Searching crystals of space group P6/mmm for a target mean nearest-neighbour distance

Which of 17 crystals of space group P6/mmm has a mean nearest-neighbour distance of 2.72 Å, within 0.03 Å? The mean nearest-neighbour distance is calculated with PET-OMat-S in UPET, one candidate at a time.

The mean atomic mass of each candidate is already known and is listed below.

```
candidate	mean atomic mass (u)
NaW3O9	55.3
BaAu5	187.0
CaHfPd10	106.9
GdCo3Ni2	75.2
CaZrCo10	60.1
LuRu3B2	83.3
Hf4Al3	113.6
HfMn6Sn6	93.9
HfMn6Ge2Sn4	86.8
NiGe	65.7
YSb2	110.8
ScNi5	56.4
NbCo6Ge6	67.9
PrRu3C2	78.0
ZrAg3B2	72.7
YNi4B	55.7
WS3	70.0
```

Earlier results for crystals of space group P6/mmm show that those with a higher mean atomic mass mostly have a larger mean nearest-neighbour distance. This guides the choice of the next candidate.

The search starts with YSb2, which gives a mean nearest-neighbour distance of 3.15 Å.

This is too high, so a crystal with a lower mean atomic mass is next: CaZrCo10, whose mean atomic mass is 60.1 u. It gives 2.48 Å.

According to a straight line through the last two results, a mean atomic mass of about 78.3 u should meet the target. The closest of the remaining crystals is PrRu3C2, with 78.0 u, which gives 2.30 Å.

With PrRu3C2, the result moved in the wrong direction, so the mean atomic mass does not fully determine the outcome. The search continues from here. With the value too low, a candidate with a higher mean atomic mass follows. CaHfPd10, whose mean atomic mass is 106.9 u, gives 2.71 Å.

This is the crystal sought, since its result meets the target of 2.72 Å.